## Search among crystals of space group Fmm2 for a wanted net spin moment per atom

The question was which of 8 crystals of space group Fmm2 would give a net spin moment per atom of 0.73 μB, with a tolerance of 0.03 μB. Candidates were calculated one after the other with PBEsol in VASP.

We started from the density of states near the Fermi level of the candidates, which earlier calculations had already provided, as given below.

| candidate | DOS within 0.2 eV of the Fermi level (states/eV per atom) |
|---|---|
| Fe2CoNiB2 | 1.00 |
| FeCoPt2B2 | 0.71 |
| Ca2V2S3O3 | 0.39 |
| Fe3PdB2 | 0.60 |
| FeCoNi2B2 | 0.95 |
| FeCoPd2B2 | 0.83 |
| MnFeCo2Ni | 1.49 |
| Cs2OsBr3Cl3 | 0.64 |

We used a trend seen in earlier results for crystals of space group Fmm2: a higher density of states near the Fermi level mostly went with a larger net spin moment per atom.

The search began with FeCoNi2B2. Its net spin moment per atom was calculated as 0.44 μB. The result was below the target, and we moved to a higher density of states near the Fermi level with Fe2CoNiB2 (1.00 states/eV per atom), which gave 0.73 μB. This was the crystal in question, found after two runs.